**Search over biaxial strain in the (001) plane for the volume per atom of LaPd2As2 (I4/mmm)**

Looking for the biaxial strain in the (001) plane that gives LaPd2As2 (I4/mmm) a volume per atom of 20.30 Å³ (within 0.04 Å³). Using r2SCAN in VASP 6.6.1. Settings are limited to 0, +1.5, +3 and +4.5 %. Other values cannot be run.

At 0 % the value is 19.59 Å³. So far the value is too low. We know that stretching a crystal usually gives it more volume. That points to +3 %, which gives 20.06 Å³.

A line through the last two points hits the target near +4.5 %. Closest option is +4.5 %. Got 20.31 Å³. Close enough to 20.30 Å³. Search done after three runs.